The aim is to find the biaxial strain in the (001) plane at which GaAlN2 (P-4m2) has an in-plane stress of 1.2 GPa, to within 0.3 GPa. Runs are made with r2SCAN+rVV10 in VASP. Only the following settings can be run: -1, -0.5, +0.5 and +1 %.

Starting at +1 %, the value comes out as 2.7 GPa. So far the result is too high. From physics we know that more stretching needs more tensile stress. Following that, the next run is at +0.5 %, which gives 1.4 GPa. Since this lies within the tolerance, the setting is accepted and the search ends.